### Adjustment of biaxial strain in the (0001) plane to meet a mean nearest-neighbour distance specification for W3Mo5N8 (P-3m1)

This memo reports a search for the biaxial strain in the (0001) plane at which W3Mo5N8 (P-3m1) has a mean nearest-neighbour distance of 2.126 Å, to within 0.001 Å. All runs use PBEsol in Quantum ESPRESSO. Only the following settings can be checked: -3, -2, -1 and 0 %.

A first calculation at 0 % returns 2.146 Å.

So far the value is too high, and stretching a crystal usually moves its atoms apart. On that basis -1 % is next. Outcome: 2.139 Å.

On a linear estimate the target lies at about -2.9 %. Running at the nearest available setting, -3 %, yields 2.126 Å.

This lies within tolerance of the target of 2.126 Å, and the search ends after three runs.

Below is the complete list of runs, kept in the order they were performed.

```
strain (%)  mean nearest-neighbour distance (Å)
0                                         2.146
-1                                        2.139
-3                                        2.126
```